This search looked for the pressure that brought the volume per atom of Ba2ZrTiO6 (Pmm2) to 13.72 Å³, with a tolerance of 0.03 Å³, using PET-OMat-S+D3(BJ) in UPET. Calculations could be carried out only at 0, 2, 4 and 6 GPa.

At 0 GPa, the first run gave 14.07 Å³. The current value was too high, and pressure lowers the volume per atom. Accordingly, 2 GPa was chosen as the next setting. Its run gave 13.88 Å³.

From the last two runs, a linear estimate placed the target near 3.7 GPa. The nearest available setting, 4 GPa, gave 13.70 Å³. This value was accepted as within the tolerance, which ended the search.

All runs were recorded in the following table in the sequence in which they were made.

```json
[
  {"pressure (GPa)": 0, "volume per atom (Å³)": 14.07},
  {"pressure (GPa)": 2, "volume per atom (Å³)": 13.88},
  {"pressure (GPa)": 4, "volume per atom (Å³)": 13.70}
]
```